It is to be determined which of 13 crystals that contain nickel reaches a density of 11.109 g/cm³, with a tolerance of 0.200 g/cm³. The calculations are run one candidate at a time in VASP 6.6.1, with PBE.

Already available for all candidates is the mean atomic mass, as listed below.

```
candidate	structure	mean atomic mass (u)
TiTaAl9Ni	Fmm2	44.2
Al4CoNi2Rh	Pmmm	48.4
NiRuSi3	I4mm	48.8
Zr3Ni2PdSi3	P3m1	64.6
Co3NiSi8	Pm-3m	38.3
AlCo2Ni	I4/mmm	50.9
Al8CoNi7	Pmmm	42.9
Ti3NiO6	R3	29.8
MnAl2Ni	P4/mmm	41.9
Mn2CoNi	P4/mmm	56.9
CeNi4Ge	Cmmm	74.6
Co4Ni3Cu	P-4m2	59.4
V4CoNiPt2	Pm	88.9
```

For crystals that contain nickel, earlier results indicate that the density is mostly higher when the mean atomic mass is higher. This trend was applied when selecting candidates. Al4CoNi2Rh is calculated first, and its density comes out as 6.487 g/cm³. The value lies below the target, and a candidate with a higher mean atomic mass is taken: V4CoNiPt2 (88.9 u), which gives 11.091 g/cm³. With this, the sought crystal is found, and no further candidates were calculated.